The aim here is to find the strain along [0001] under uniaxial stress at which the volume per atom of Cd5Se2S3 (R3m) reaches 26.869 Å³, within 0.010 Å³. Calculations with PBE+D4 in CP2K 2026.2 provide the answer. Runs are available at -0.75, 0, +0.75 and +1.5 % and at no other settings.

At 0 %, the opening run comes out at 26.726 Å³.

So far the result is too low. Physics offers a guide here: stretching a crystal usually gives it more volume. Following that hint, the next run uses +1.5 % and yields 26.867 Å³. This is within the tolerance of the target value, so no further runs are needed.